# A search over strain along [1-100] under uniaxial stress for a target volume per atom in ZnO (wurtzite)

We want to find the strain along [1-100] under uniaxial stress at which ZnO (wurtzite) has a volume per atom of 11.827 Å³, to within 0.004 Å³. The calculations are done with Tersoff in LAMMPS. The runs can only be carried out at the following settings: -2, -1, 0, +1 and +2 %.

At −2 %, the first calculation gives 11.753 Å³. Known from physics: stretching a crystal usually gives it more volume. With the current value too low, the search moves to −1 % and obtains 11.757 Å³. The last step went the right way but not far enough. We go further, to 0 %, and obtain 11.792 Å³. A straight line through the last two runs reaches the target at about +1.0 %. The nearest available setting is +1 %, which gives 11.824 Å³. Since this value is within the tolerance, we stop here, after four runs.